Out of 12 crystals of space group I-4m2, we want one whose maximum zone-centre phonon frequency without LO shift comes to 1028.28 cm⁻¹, with a tolerance of 30.00 cm⁻¹. The maximum zone-centre phonon frequency without LO shift is computed with LDA in VASP, one candidate after another. We start from the bulk modulus of each candidate, which earlier calculations provide. The table shows the values.

| candidate | bulk modulus (GPa) |
|---|---|
| TiSi2C3 | 206 |
| TaNbB2O8 | 302 |
| Mg2CdHg2Te5 | 43 |
| Al3Sb2As | 61 |
| GaB2PN2 | 225 |
| HfSiO4 | 224 |
| Al2InP3 | 83 |
| YTaO4 | 181 |
| Mg2CdHg2S5 | 64 |
| Mg2CdHg2Se5 | 54 |
| Hg3SeS2 | 64 |
| SnSiO4 | 199 |

We can use a trend from earlier results here. For crystals of space group I-4m2, those with a higher bulk modulus mostly also have a higher maximum zone-centre phonon frequency without LO shift. First we calculate YTaO4 and get 722.16 cm⁻¹. Since the result is too low, the next candidate should have a higher bulk modulus. We take TaNbB2O8 (302 GPa) and get 1007.89 cm⁻¹. This is the crystal we were looking for, so the search stops here.